At which biaxial strain in the (110) plane does the mean nearest-neighbour distance of Ta5Si3 (I4/mcm) come to 2.557 Å, within 0.001 Å? This is determined with PET-MAD-S 1.6 in UPET 0.3.1. Calculations are available for -1, -0.5, 0, +0.5 and +1 % only.

At 0 %, the first run yields 2.553 Å. So far the value is too low. +0.5 % is tried next, since stretching a crystal usually moves its atoms apart. It gives 2.557 Å. With this, the tolerance is satisfied. In total, two runs were made.